The question addressed here is which biaxial strain in the (001) plane brings the in-plane stress of Ti2NiPtSi4 (Pm) to 1.9 GPa, to within 0.2 GPa, and it is answered by a series of PET-OMat-S calculations with UPET. Only the settings -1, -0.5, +0.5 and +1 % are admissible in the runs, which means that the search proceeds over these values alone.

We begin at −1 %, where the calculation yields −2.0 GPa. As the current result is too low and more stretching needs more tensile stress, the search continues on the side this indicates, with −0.5 %. That run gives −1.0 GPa. The linear estimate from the last two runs places the target at roughly +0.95 %, so the next run is made at +1 %, the nearest setting available. It gives 1.8 GPa. With this value inside the tolerance, the search is complete after three runs.

All calculations made in the course of this search appear in the table below, in the order in which they were run.

```
strain (%)  in-plane stress (GPa)
−1                           −2.0
−0.5                         −1.0
1                             1.8
```